We ask at which pressure the mean nearest-neighbour distance of AlN (wurtzite) reaches 1.864 Å, within 0.003 Å. We answer this with PET-OMAD-S calculations in UPET 0.3.1. Calculations are available only at 0, 5, 10, 15 and 20 GPa.

The initial setting is 20 GPa. It yields 1.839 Å. The current result is too low. It is known that pressure usually brings the atoms closer together. This points to 10 GPa, which yields 1.863 Å. It matches 1.864 Å within the tolerance. The search ends after two runs.